Search among crystals of two elements for a set Debye temperature

This memo tracks a search over 13 crystals of two elements. Target Debye temperature: 701.97 K, within 20.00 K. Runs use PBEsol in GPAW 26.7.0, one crystal at a time.

The table lists the volume per atom for each candidate, from earlier calculations.

<table>
<tr><th>candidate</th><th>structure</th><th>volume per atom (Å³)</th></tr>
<tr><td>SrSi2</td><td>I4_1/amd</td><td>22.18</td></tr>
<tr><td>CaSe</td><td>rock salt</td><td>25.36</td></tr>
<tr><td>Li2S</td><td>Pnma</td><td>14.29</td></tr>
<tr><td>ZnSe</td><td>wurtzite</td><td>22.33</td></tr>
<tr><td>PbS</td><td>NiAs type</td><td>25.93</td></tr>
<tr><td>GaBi</td><td>zinc blende</td><td>31.65</td></tr>
<tr><td>FeSi</td><td>P2_13</td><td>10.81</td></tr>
<tr><td>AlN</td><td>P6_3/mmc</td><td>9.84</td></tr>
<tr><td>In2Au</td><td>antifluorite</td><td>23.20</td></tr>
<tr><td>SrO</td><td>P6_3/mmc</td><td>20.00</td></tr>
<tr><td>Si3Ge</td><td>P-4m2</td><td>20.76</td></tr>
<tr><td>ZnO</td><td>wurtzite</td><td>11.80</td></tr>
<tr><td>HgSe</td><td>zinc blende</td><td>29.03</td></tr>
</table>

Guide for the choice: among crystals of two elements, a larger volume per atom has mostly come with a lower Debye temperature in earlier results.

Run 1 is PbS. The Debye temperature comes out at 208.84 K. The result is below target. We move to a smaller volume per atom and pick FeSi (10.81 Å³). Result: 712.32 K. That matches the target of 701.97 K. This is the crystal sought.